This study searches for the pressure that brings the volume per atom of ScNbFe4 (P-6m2) to 13.498 Å³, to within 0.030 Å³, using PBE calculations in GPAW. Only the settings 0, 2.5, 5 and 7.5 GPa were available for the runs.

At 0 GPa, the first calculation gives a value of 13.697 Å³.

At this point the result is too high. It is known that pressure lowers the volume per atom. This points the search toward 5 GPa, where the value is 13.278 Å³.

A linear estimate from the last two results places the target near 2.4 GPa, so the next run is at 2.5 GPa, the closest available setting. It yields 13.480 Å³.

That value is close enough to the target of 13.498 Å³, and no further runs are needed.